Search over strain along [111] under uniaxial stress for a target transverse strain in TiAlMo6 (Pm-3)

At which strain along [111] under uniaxial stress does the transverse strain of TiAlMo6 (Pm-3) come to -0.5 %, within 0.1 %? We answer this with calculations using PET-OMat-S in UPET. Runs are possible only at -3, -1.5, +1.5 and +3 %, and the search therefore stays within this set.

We start at -3 % and obtain 1.0 %. The current value is too high. Since a crystal that is stretched in one direction usually shrinks across it, the search moves to +1.5 %, which gives -0.5 %. This is close enough to the target of -0.5 %, and the protocol ends after two runs.